### Search among crystals that contain nitrogen for a crystal with a prescribed density

It was to be determined which of 12 crystals that contain nitrogen has a density of 4.124 g/cm³ within 0.200 g/cm³. Candidates were calculated one after the other using VASP 6.6.1 at the MS2 level.

The following table lists the candidates together with their known mean atomic mass.

\begin{tabular}{lr}
\hline
candidate & mean atomic mass (u) \\
\hline
W5MoN6 (P-6m2) & 91.6 \\
Ca3GeN (Pm-3m) & 41.4 \\
Ti5C2N3 (R-3m) & 30.5 \\
YSc8InN10 (P-1) & 35.2 \\
GaAl3N4 (P-43m) & 25.8 \\
Si3N4 (Fd-3m) & 20.0 \\
Mg2CdN2 (P-3m1) & 37.8 \\
YN (rock salt) & 51.5 \\
ScAl2Ga2N5 (R3m) & 30.8 \\
ZrWMo4N6 (P3m1) & 61.9 \\
TiN (rock salt) & 30.9 \\
Si3Sn3N8 (Pm) & 39.5 \\
\hline
\end{tabular}

Since, for crystals that contain nitrogen, a higher mean atomic mass has mostly been accompanied by a higher density in earlier results, candidates are chosen with this in view.

1. The first candidate was TiN, for which a density of 5.414 g/cm³ was obtained.
2. The value exceeds the target. Accordingly, GaAl3N4, whose mean atomic mass is lower at 25.8 u, was calculated next and yielded 4.058 g/cm³.

This crystal meets the tolerance and is recorded as the result of the search, which required two runs.